Which of 13 films with (100) faces has an electron affinity of 2.9 eV, within 0.1 eV? I calculate the electron affinity with PBE in GPAW 26.7.0, one candidate at a time.

Earlier calculations give the band gap of each candidate, listed in the table below.

| candidate | crystal structure | film | band gap (eV) |
|---|---|---|---|
| Ge3Sn(100) | Pmn2_1 | 4.2 Å, H-capped | 2.46 |
| NaCuO2(100) | C2/m | 8.6 Å | 0.36 |
| HfSiO4(100) | I-4m2 | 5.6 Å | 3.28 |
| GaIn4As5(100) | Imm2 | 8.6 Å | 0.85 |
| CsLiBr2(100) | P4/nmm | 7.8 Å | 4.07 |
| ScSnSe2I(100) | I-4m2 | 4.5 Å | 1.65 |
| Mg6SiGeSn(100) | Imm2 | 4.6 Å | 0.49 |
| GaAlAs2(100) | P-4m2 | 18.3 Å | 0.95 |
| Si3GeSn2(100) | Imm2 | 6.2 Å, H-capped | 0.90 |
| Mg3Br4F2(100) | I4/mmm | 7.8 Å | 3.88 |
| LaNbSi2O8(100) | I-4m2 | 10.4 Å | 2.37 |
| Ga2TeS2(100) | I4_1md | 14.5 Å | 1.81 |
| InB2Sb3(100) | Imm2 | 3.9 Å | 1.04 |

Earlier results on films with (100) faces link a larger band gap to a smaller electron affinity in most cases, and I rely on that when picking candidates.

My first calculation is for CsLiBr2(100), and it gives 1.8 eV. That is too low, so I turn to a crystal with a smaller band gap: Ge3Sn(100), whose band gap is 2.46 eV. It gives 2.9 eV. I have found a match: Ge3Sn(100) gives 2.9 eV, which meets the target. This took two runs.